Search for a target minimum optical phonon frequency among crystals that contain cadmium

Calculations with LDA in VASP, carried out for one candidate at a time, are used to find which of 13 crystals that contain cadmium has a minimum optical phonon frequency of 44 cm⁻¹ within 2 cm⁻¹.

The table below lists the candidates together with their known mean atomic mass.

```
candidate    structure  mean atomic mass (u)
CdHgTeSe          P3m1                129.89
ZnCdTeSe          Pmm2                 96.09
K4CdP2            R-3m                 47.25
HgCdSe2          P-4m2                117.74
Mg2CdHg2Te5      I-4m2                120.02
ZnCdHgSe3         Imm2                102.55
Mg6ZnCdS8         Cmmm                 36.26
ZnCd3Te4         P-43m                114.13
CdHgAsI            R3m                128.71
ZnCd3S4          P-43m                 66.36
Cd2Sn2Se3S         R3m                 91.40
Mg2CdCu        Heusler                 56.14
ZnCdHgTe3         Imm2                126.86
```

Earlier results for crystals that contain cadmium show that those with a higher mean atomic mass mostly have a lower minimum optical phonon frequency. This trend guides the choice of candidates.

1. The first candidate is ZnCdHgTe3, with a minimum optical phonon frequency of 27 cm⁻¹.
2. Since the result is too low, ZnCdTeSe is chosen next for its lower mean atomic mass (96.09 u). Its calculation yields 43 cm⁻¹.

This crystal thus meets the target of 44 cm⁻¹ within the tolerance and ends the search after two runs.